# Screening crystals that contain titanium for a target density of states near the Fermi level

We are looking for a crystal among 11 crystals that contain titanium whose density of states near the Fermi level is 0.51 states/eV per atom, to within 0.01 states/eV per atom. Each candidate is calculated with TPSS in VASP, one after the other. Previous calculations supply the volume per atom of each candidate. They are summarised in the following table.

```
candidate	structure	volume per atom (Å³)
YTiO3	cubic perovskite	11.6
TiVIrMo	F-43m	14.4
TiPt	CsCl type	15.8
Ti4CN3	Pm-3m	9.7
TiN	zinc blende	12.2
TiNbSi2Ge2	F222	15.1
TiO	C2/m	10.7
Sr2TiIrO6	P4/mmm	12.3
Ti2RuMo2	I4/mmm	15.1
TiAl2W	Pmmm	15.5
TiPbSe3	cubic perovskite	24.8
```

Among crystals that contain titanium, a larger volume per atom has mostly gone together with a higher density of states near the Fermi level in earlier results. That trend helps decide which candidate to try next.

The search begins with Sr2TiIrO6, with a density of states near the Fermi level of 0.39 states/eV per atom. The result is below the target, which points to a crystal with a larger volume per atom. Next is TiVIrMo (14.4 Å³), giving 0.39 states/eV per atom. Since the value is too low, we picked TiPt, which has a larger volume per atom of 15.8 Å³. The result is 1.43 states/eV per atom. Since the value is too high, we picked TiNbSi2Ge2, which has a smaller volume per atom of 15.1 Å³. The result is 0.28 states/eV per atom. This falls short of the target. A candidate with a larger volume per atom is needed, and TiAl2W, with a volume per atom of 15.5 Å³, gives 0.51 states/eV per atom. This crystal meets the target within the tolerance, so no further candidates were needed after five runs.